For WMoS4 (P-6m2), we search for the biaxial strain in the (0001) plane that gives a band gap of 0.77 eV within 0.02 eV, calculating each setting with r2SCAN+rVV10 in the unnamed code. Keep in mind that calculations are available only at 0, +0.5, +1 and +1.5 %, so the answer has to be one of these settings.

The calculation at 0 % comes out at 0.99 eV.

Result of the first run, at an extreme setting: too high. Settings on one side are therefore excluded, and +1 % is run next. It gives 0.78 eV.

The result lies within the tolerance, and we are done.